# Setting the density of states near the Fermi level of ZrCuSiAs (P4/nmm) by adjusting the thickness of a film with (100) faces

We want the thickness of a film with (100) faces at which ZrCuSiAs (P4/nmm) has a density of states near the Fermi level of 0.402 states/eV per atom, give or take 0.010 states/eV per atom, and find it with PBE in CP2K. The crystal structures were relaxed beforehand with PBEsol. The runs are restricted to 3.6, 5.5, 7.3 and 9.1 Å. No other settings can be used.

The first run, at 7.3 Å, gives 0.518 states/eV per atom.

The value is too high, but one run alone does not tell us which way to move. A second run at 3.6 Å gives 0.645 states/eV per atom.

The last step went the wrong way, so the next run is at 9.1 Å, on the other side. It gives 0.401 states/eV per atom.

This meets the target of 0.402 states/eV per atom within the tolerance, so no further runs are needed.